### Finding the strain along [110] under uniaxial stress that gives Si (diamond) a desired mean nearest-neighbour distance

Calculations with PBEsol in Quantum ESPRESSO 7.5 are used to determine the strain along [110] under uniaxial stress at which Si (diamond) reaches a mean nearest-neighbour distance of 2.3477 Å, allowing a deviation of 0.0020 Å. Calculations are available only at -2, -1, 0, +1 and +2 %, so the answer can be given only in terms of these settings.

Starting at +1 %, the first run returns 2.3527 Å. It is established that stretching a crystal usually moves its atoms apart. As the value found up to this point is too high, the search continued at 0 %, where the calculation gave 2.3522 Å. The last step went in the right direction but not far enough, so the next run is made further on, at -2 %, giving 2.3363 Å. The last two runs, joined by a straight line, suggest that the target lies at about -0.6 %. The next run therefore uses -1 %, the nearest setting available, and gives 2.3441 Å. The search ends without a setting that meets the tolerance. The target of 2.3477 Å lies between the results at the neighbouring settings -1 % and 0 %, yet neither comes close enough, the nearer being -1 % with 2.3441 Å. A straight line between the two results would reach the target at about -0.6 %.